Question: at which biaxial strain in the (001) plane does the volume per atom of BaSrHfTiO6 (P4/nmm) come to 12.923 Å³, within 0.020 Å³? I answer it with r2SCAN calculations in the unnamed plane-wave code. I can only run the calculation at -2.25, -1.5, -0.75 and 0 %.

I begin with 0 % and get 13.356 Å³. Current result: too high. Because stretching a crystal usually gives it more volume, the next setting is -1.5 %. It gives 13.069 Å³. A straight line through the last two runs reaches the target at about -2.26 %. The nearest setting available is -2.25 %, which gives 12.929 Å³. That is within the tolerance, so I stop here.